Problem: find the strain along [010] under uniaxial stress for which the band gap of BaTiO3 (Amm2) is 2.200 eV, within 0.009 eV. Method: calculations with PBEsol, carried out in Quantum ESPRESSO 7.5. The available settings are 0, +1, +2 and +3 %, and no other values can be run.

At 0 %, the first calculation gives 2.142 eV. Next comes +2 %, which gives 2.252 eV. It is chosen because the first run, made at the extreme setting, gave a value that was too low, so only settings on the opposite side are left to try. The linear estimate from the last two runs is about +1.1 %. The closest setting we can use is +1 %, and there the result is 2.200 eV. That result is close enough to 2.200 eV, and the search stops after three runs.